The strain along [001] under uniaxial stress at which BeCl2 (Ibam) reaches a target effective hole mass

At which strain along [001] under uniaxial stress does the effective hole mass of BeCl2 (Ibam) come to 2.75 mₑ? We accept results within 0.02 mₑ. The calculations use rev-vdW-DF2 in VASP 6.6.1. Only the following settings are possible for the runs: 0, +1.5, +3 and +4.5 %.

The first run is at 0 %. It gives 2.87 mₑ.

The search started at one end of the range, and the result was too high. That leaves only the settings on one side. I chose +1.5 % for the next run. The result was 2.75 mₑ.

This result is within the tolerance. The search took two runs in total.